The task is to find, among 8 films with (11-20) faces, the one with a net spin moment per atom of 0.82 μB within 0.01 μB. Calculations with PW91 in SIESTA treat the candidates one by one. The crystal structures come from an earlier relaxation with a different method, PBEsol.

The following table gives the density of states near the Fermi level of each candidate from earlier calculations.

| candidate | crystal structure | film | DOS within 0.2 eV of the Fermi level (states/eV per atom) |
|---|---|---|---|
| FeMo2(11-20) | CdI2 type | 8.7 Å | 0.897 |
| FeCo3Ni3Pd2(11-20) | – | 8 Å, Fe at the surface | 1.141 |
| Co3Ni3Pd2Pt(11-20) | – | 8 Å, Pt at the surface | 1.218 |
| InCo3Ni3Pd2(11-20) | – | 8 Å, In at the surface | 1.218 |
| CoNiPd(11-20) | – | 8 Å, Pd at the surface | 1.157 |
| MnPdTe2(11-20) | P-3m1 | 6.2 Å | 0.519 |
| Fe2Ni2AsP(11-20) | R-3m | 5.6 Å | 0.848 |
| Fe2TeSe(11-20) | P-6m2 | 3.9 Å | 1.420 |

In earlier results for films with (11-20) faces, the net spin moment per atom is mostly larger when the density of states near the Fermi level is higher. The candidates are chosen with this in mind. CoNiPd(11-20) comes first and gives 0.97 μB. Too high. A candidate with a lower density of states near the Fermi level follows, namely FeMo2(11-20) at 0.897 states/eV per atom, and yields 0.83 μB. This crystal is the one the search looks for, so the search stops here.